Calculations with r2SCAN in the unnamed code serve to establish the pressure at which TaVO5 (Pm) attains an effective hole mass of 1.95 mₑ, within 0.01 mₑ. The available runs are restricted to the settings 0, 1.5, 3 and 4.5 GPa.

A first calculation at 0 GPa gives 2.01 mₑ.

Because the initial run was made at the extreme setting and its value was too high, the search could continue in one direction only. At 1.5 GPa the value is 1.95 mₑ.

This meets the target within the tolerance, and the search is concluded.